The question was which of 15 crystals of three elements has a volume per atom of 31.762 Å³, within 0.900 Å³. I calculated the volume per atom one candidate at a time with PET-MAD-S 1.6 in UPET.

Below is the mean atomic mass of each candidate, which was known beforehand.

| candidate | mean atomic mass (u) |
|---|---|
| TaGeC2 (P6_3mc) | 69.40 |
| HfSi7C8 (P3m1) | 29.45 |
| K2PdC2 (P-3m1) | 41.73 |
| LaAlSi (I4_1md) | 64.66 |
| Zn2SeS (Cm) | 60.45 |
| HfTiN2 (P4/mmm) | 63.59 |
| SnPb3Se4 (C2/m) | 132.02 |
| AlAgS2 (Pm) | 49.74 |
| K2AuBi (F-43m) | 121.04 |
| Cd2TeSe (P3m1) | 107.85 |
| Zr5CuPb3 (P6_3/mcm) | 126.81 |
| NaNbSe2 (P6_3/mmc) | 68.46 |
| SrSnO2 (R3m) | 59.58 |
| CsSbI4 (Cmmm) | 127.05 |
| NbNO (P2_1/c) | 40.97 |

For crystals of three elements, previous results suggest that the mean atomic mass and the volume per atom mostly rise together. Candidates with a higher mean atomic mass should therefore have a larger volume per atom, and I chose on that basis.

The first candidate was Zn2SeS, and its volume per atom came out as 21.163 Å³. With the result too low, Cd2TeSe came next because of its higher mean atomic mass (107.85 u). It gave 32.041 Å³. This one fits, and the search ended after two runs.